We have 14 crystals of space group Amm2. We want one whose formation energy is −0.351 eV/atom, give or take 0.060 eV/atom. The formation energy comes from PET-MAD-S 1.6+D3(BJ) calculations in UPET, one crystal after another.

From earlier calculations, the volume per atom of each candidate is known:

| candidate | volume per atom (Å³) |
|---|---|
| AlB5Sb6 | 23.9 |
| Al2B4AsN5 | 13.1 |
| AlB5N6 | 10.3 |
| Ga3AlN4 | 11.0 |
| Hg4Te2SeS | 31.0 |
| AlB3N4 | 7.0 |
| K4Ag2BiAs | 31.6 |
| TiMoN2F4 | 14.5 |
| Ga4SbP3 | 21.9 |
| CdCu4HgSn2Te8 | 29.8 |
| MoGeN2F4 | 14.8 |
| Ga4AsP3 | 20.5 |
| Al2Ga2As3P | 21.9 |
| Zn4Te2SeS | 24.3 |

Earlier results for crystals of space group Amm2 show that a larger volume per atom mostly goes with a higher formation energy. This guides the choice. For AlB5Sb6, the first candidate, the formation energy is 0.842 eV/atom. Since the result is too high, we choose a crystal with a smaller volume per atom. This is AlB5N6, at 10.3 Å³. Its result is −1.161 eV/atom. From a straight line through the two most recent points, a volume per atom of about 15.8 Å³ is expected to meet the target. Among those left, MoGeN2F4 (14.8 Å³) is nearest, and its result is −1.636 eV/atom. For MoGeN2F4, the value moved the wrong way. The volume per atom alone does not decide the result. We continue. Since the result is too low, we choose a crystal with a larger volume per atom. This is Ga4SbP3, at 21.9 Å³. Its result is −0.375 eV/atom. That matches the target. The search stops here.